Finding the biaxial strain in the (100) plane at which ScAlIn2N4 (Pm) reaches a target volume per atom

For ScAlIn2N4 (Pm), which biaxial strain in the (100) plane brings the volume per atom to 14.37 Å³? We accept a result within 0.03 Å³. Calculations are done with PBEsol, using VASP. Runs are possible only at 0, +1, +2 and +3 %.

At +1 %, the first run gives 14.01 Å³.

So far the value is too low. Physics helps here: stretching a crystal usually gives it more volume. The next run therefore uses +3 % and gives 14.37 Å³.

Close enough. The search stops after two runs.